### Finding the strain along [11-20] under uniaxial stress at which Bi2TeSe (P3m1) reaches a wanted volume per atom

We look for the strain along [11-20] under uniaxial stress at which Bi2TeSe (P3m1) has a volume per atom of 31.16 Å³ (to within 0.01 Å³), using PBE+D3(BJ) in GPAW 26.7.0. Runs can be performed at 0, +0.5, +1 and +1.5 %, but not at any intermediate setting.

Our first run is at +1 % and gives 31.25 Å³. The value we have is too high, and stretching a crystal usually gives it more volume. This places the next run at +0.5 %, which returns 31.21 Å³.

A linear estimate from the last two results points to about -0.13 %, so we run at 0 % and obtain 31.16 Å³. That result meets the target of 31.16 Å³ within the tolerance, and we stop after three runs.